Target: minimum direct gap of 3.813 eV for AlN (zinc blende), within 0.020 eV. Setting to vary: strain along [111] under uniaxial stress. Calculations with PBE in Quantum ESPRESSO 7.5. We can compute at 0, +0.8, +1.6 and +2.4 % and at no other settings.

Initial setting 0 %. Got 3.941 eV.
The first run used the setting at one end of the range. Its value was too high. Only settings on one side are left, so +1.6 % is next. It gives 3.784 eV.
Between 0 % and +1.6 %, then. Ran +0.8 %. Result: 3.865 eV.
+0.8 % and +1.6 % are neighbours, and the target of 3.813 eV falls between their results. Neither is close enough. The search ends without a match. Best is +1.6 %, at 3.784 eV. Linear interpolation gives about +1.31 % for the target.